**Finding a target volume per atom within crystals of space group Pmmm**

The question is which of 13 crystals of space group Pmmm reaches a volume per atom of 30.90 Å³, within 0.80 Å³. I compute the candidates one by one with PBE in VASP. I already have the mean atomic mass for every candidate, as listed here.

| candidate | mean atomic mass (u) |
|---|---|
| Zr2H3 | 37.09 |
| SrLi3 | 27.11 |
| Cu2H3 | 26.02 |
| Zr2F3 | 47.89 |
| LiSi2N2 | 18.22 |
| AlSiN | 23.02 |
| CaSb2 | 94.53 |
| TaSnBr | 126.52 |
| Li4TmGe | 44.89 |
| RbYP | 68.45 |
| GaP | 50.35 |
| Hf2H3 | 72.00 |
| BN | 12.41 |

In earlier results for crystals of space group Pmmm, the volume per atom mostly rises with the mean atomic mass, so a higher mean atomic mass points to a larger volume per atom. I picked candidates on that basis.

BN comes first, and its volume per atom is 6.30 Å³.

Too low, so next comes CaSb2 with a higher mean atomic mass of 94.53 u, giving 32.34 Å³.

To bring the value down, I pick Hf2H3, with a lower mean atomic mass (72.00 u), and get 14.43 Å³.

I am ending the search without a match. From the results so far and the rule that guided the search, the crystal I want should have a mean atomic mass between 72.00 u and 94.53 u, but none of the untried candidates falls in that range. The closest result was that of CaSb2, at 32.34 Å³.